Among 12 crystals that contain tantalum, I look for one with a mean nearest-neighbour distance of 1.8794 Å, allowing 0.0300 Å either way. Each candidate is calculated separately with PBEsol in VASP.

The following list shows the mean atomic mass of all candidates, which is available before the search begins.

```
candidate	structure	mean atomic mass (u)
TaVCr3N5	Cm	45.79
TaNbIn2O8	P2	52.62
TaW7N8	Fmm2	98.74
TaNbCN	P6_3mc	74.97
HfTaW2N4	Cm	97.89
TiTaSi	Pnma	85.63
TaSiGe2	P-4m2	88.57
Li2TaO2	P-3m1	45.37
Ta3NiC4	Immm	81.20
Hf2TaNbN4	P3m1	85.86
ZrHfTaN3	P3m1	82.11
Ta3SnSe6	P6_3/mcm	113.54
```

Earlier results for crystals that contain tantalum show that those with a higher mean atomic mass mostly have a larger mean nearest-neighbour distance. I use this to guide my choice.

The first candidate is TaVCr3N5. Its mean nearest-neighbour distance comes out as 1.9996 Å. To bring the value down, I go to a crystal with a lower mean atomic mass: Li2TaO2 (45.37 u). It gives 1.9047 Å. That matches the target of 1.8794 Å, and I stop after two runs.